We want to know at what strain along [100] under uniaxial stress the band gap of TiWO5 (Pmc2_1) comes to 0.632 eV, give or take 0.020 eV. To find out, we run vdW-DF2 in SIESTA 5.4.2. All structures used here were first relaxed with PBEsol. The settings we are able to run are -0.75, 0, +0.75 and +1.5 %, and no others.

At 0 %, our first calculation gives 0.670 eV. That is too high. One run does not tell us which way to go, so we make a second run at +1.5 %, which gives 0.513 eV.

The runs at 0 % and +1.5 % bracket the target. We go to +0.75 %, between them, and get 0.588 eV. Between 0 % and +0.75 % there is no further setting to try, and neither of them lands within the tolerance of the target. Of the two, 0 % comes closest with 0.670 eV. If we draw a straight line between the results, 0.632 eV is reached at about +0.35 %.